### A wanted elastic constant C44 among crystals of four elements

The search covers 9 crystals of four elements. Goal: an elastic constant C44 of 142 GPa, within 4 GPa. Each candidate is run separately with PBEsol in the unnamed code.

The volume per atom of every candidate is known from earlier calculations and listed below.

| candidate | volume per atom (Å³) |
|---|---|
| ZnAl4As4Se (R3m) | 22.76 |
| Al3B2AsP4 (R3m) | 17.22 |
| TaNbMoC2 (R3m) | 12.16 |
| ZrTiNb2N4 (I-4m2) | 10.56 |
| AlAgSiSe4 (I-4) | 23.71 |
| Al4GaB7N12 (P3m1) | 7.81 |
| KLaMoO4 (P4/nmm) | 14.49 |
| Ba2ZrTaO6 (Fm-3m) | 14.04 |
| Nb2MoCN2 (P-6m2) | 10.57 |

Among crystals of four elements, those with a larger volume per atom mostly have a lower elastic constant C44, according to earlier results. The choice follows that.

To begin, Ba2ZrTaO6 was calculated. It gives 73 GPa.

The last result is below the target, so the search moves to a smaller volume per atom. Al4GaB7N12, with 7.81 Å³, gives 139 GPa.

That matches 142 GPa within the tolerance, so this is the crystal.